The runs below search for the biaxial strain in the (001) plane that gives CdHgBr4 (P-4m2) a volume per atom of 33.25 Å³, allowing 0.01 Å³ either way. They were done with PBE+D3(BJ) in VASP. The settings covered by the runs are -0.75, 0, +0.75 and +1.5 %. No other settings can be checked with this data.

At 0 %, the first calculation gives 33.10 Å³.

The current value is too low, and stretching a crystal usually gives it more volume. The search therefore moves to +1.5 %, which gives 33.25 Å³. This is within the tolerance, and the search ends after two runs.